## Search over share of K replaced by W for a target volume per atom in K (bcc)

The share of K replaced by W is sought at which K (bcc) has a volume per atom of 58.347 Å³ (tolerance 7.000 Å³). Runs are done with PBE in VASP. Runs can only be made at the following settings: 0, 25, 50, 75 and 100 %.

Starting at 25 %, the result is 40.159 Å³. Below target. A run at 50 % is added to determine the direction and returns 25.451 Å³. Moving the other way, to 0 %, gives 73.656 Å³. The target of 58.347 Å³ lies between the results for 0 % and 25 %, which are neighbouring settings, but neither result falls within tolerance. The closest is 0 %, at 73.656 Å³. Linear interpolation between the two reaches the target at about 11 %. The search ends without a matching setting.